Our task is to find, among 12 crystals that contain silicon, a crystal whose formation energy is -0.419 eV/atom, within 0.090 eV/atom. Each candidate is calculated in turn with PBE+D3, using SIESTA 5.4.2. Earlier calculations have already provided the volume per atom for all candidates. They are collected in the following table.

| candidate | structure | volume per atom (Å³) |
|---|---|---|
| Mg2SiSnP4 | I-4 | 23.1 |
| Na2ZnSiO4 | C222_1 | 12.7 |
| Si2As2O | Cmc2_1 | 20.1 |
| Cd4SiSnO8 | P2/m | 12.1 |
| SiO2 | P6_222 | 13.9 |
| Si2SnS2O4 | P1 | 17.5 |
| MgZnSiO4 | Imma | 9.8 |
| Mg3Si2SnN6 | P31m | 12.0 |
| MgSiP2 | I-42d | 21.0 |
| SiGeAs2O | P2_1 | 20.8 |
| Mg2SiO4 | Pnma | 10.6 |
| SiO2 | P3_121 | 12.3 |

Among crystals that contain silicon, a larger volume per atom has mostly gone together with a higher formation energy in earlier results, and this guides our choice. First we calculate Na2ZnSiO4 and find -2.216 eV/atom. Since we are below the target, we choose a crystal with a larger volume per atom. MgSiP2, at 21.0 Å³, gives -0.478 eV/atom. The search is finished, since this crystal comes close enough to -0.419 eV/atom. It took two runs.